The task is to find, among 15 crystals of space group I4/mcm, a crystal with a density of 1.46 g/cm³, within 0.30 g/cm³. We calculate the density for one candidate after another, with PBE in the unnamed code.

For every candidate the mean atomic mass is known in advance, as listed below.

<table>
<tr><th>candidate</th><th>mean atomic mass (u)</th></tr>
<tr><td>B</td><td>10.81</td></tr>
<tr><td>Os</td><td>190.23</td></tr>
<tr><td>BSe</td><td>44.89</td></tr>
<tr><td>GaP2</td><td>43.89</td></tr>
<tr><td>BaZrO3</td><td>55.31</td></tr>
<tr><td>Be2S</td><td>16.69</td></tr>
<tr><td>NaSb2</td><td>88.84</td></tr>
<tr><td>Ti2B</td><td>35.51</td></tr>
<tr><td>VN2</td><td>26.32</td></tr>
<tr><td>Na2Nb</td><td>46.30</td></tr>
<tr><td>CsPb2Br5</td><td>118.35</td></tr>
<tr><td>RbAs2</td><td>78.44</td></tr>
<tr><td>SrO3</td><td>33.90</td></tr>
<tr><td>HfO2</td><td>70.16</td></tr>
<tr><td>Cd5S</td><td>99.02</td></tr>
</table>

Earlier results for crystals of space group I4/mcm show that those with a higher mean atomic mass mostly have a higher density. We use this to guide the choice of candidates.

The calculation for RbAs2 comes first and gives 3.30 g/cm³.

That lies above the target, so we look for a lower mean atomic mass. The choice is BaZrO3, whose mean atomic mass is 55.31 u, and the result is 6.09 g/cm³.

For BaZrO3, the value went the wrong way, contrary to the rule of thumb. The mean atomic mass evidently does not decide everything, and the search goes on. Since the value is too high, the next candidate should have a lower mean atomic mass. We take B, with 10.81 u, which gives 1.51 g/cm³.

This is close enough to the target, so we have found the crystal in question.